Among 14 crystals that contain gold, we search for one with an elastic constant C33 of 206.91 GPa, within 8.00 GPa. Candidates are calculated one at a time with MACE-MPA-0 in MACE 0.3.16. The mean nearest-neighbour distance of each candidate is known from earlier calculations:

| candidate | mean nearest-neighbour distance (Å) |
|---|---|
| Zr2AuRhSn2 (R3m) | 2.734 |
| NdAuIrSi3 (P-6m2) | 2.637 |
| NaAu3Se2 (P-3m1) | 2.683 |
| InNi2AuSb (P3m1) | 2.615 |
| Au2PtIr (P-6m2) | 2.798 |
| Sr2Au2AsP (P-6m2) | 2.808 |
| Mg2NiAu (P4/mmm) | 2.763 |
| AgAuPb4 (I422) | 3.078 |
| Ni2AuSn (P4/mmm) | 2.711 |
| Au4TeSe5 (I4/m) | 2.751 |
| AlAuS2 (R-3m) | 2.363 |
| MgInAu2Sn (P-6m2) | 2.813 |
| Au6PdPt (P4/mmm) | 2.905 |
| InCu2Au2Bi (I4mm) | 2.744 |

Among crystals that contain gold, a larger mean nearest-neighbour distance has mostly gone with a lower elastic constant C33 in earlier results. The search uses this as a guide.

1. Au4TeSe5 comes first and gives 134.69 GPa.
2. The value is below the target. A candidate with a smaller mean nearest-neighbour distance, InNi2AuSb at 2.615 Å, gives 191.10 GPa.
3. The result is too low. Next is AlAuS2, whose mean nearest-neighbour distance is smaller (2.363 Å), giving 295.74 GPa.

Search outcome: none found. The rule guiding the search, together with the values obtained so far, points to a mean nearest-neighbour distance from 2.363 Å to 2.615 Å. None of the remaining candidates lies in this interval. The nearest value, 191.10 GPa, was obtained for InNi2AuSb.